## Which share of In replaced by Ga sets the lattice parameter c of AlIn4As3P2 (Cm) to a given value

Calculations with PET-OMAD-S in UPET were used to find the share of In replaced by Ga at which the lattice parameter c of AlIn4As3P2 (Cm) is 5.6609 Å, within 0.0200 Å. The setting can only take the values 0, 25, 50, 75 and 100 %.

Starting at 0 % gives 5.9171 Å. Too high at the extreme setting means the remaining settings are all on one side. The next run uses 25 % and returns 5.8183 Å.

Fitting a line through the last two results puts the target near 65 %. I ran the nearest setting, 75 %: 5.6700 Å. This meets the target within the tolerance. Total: three runs.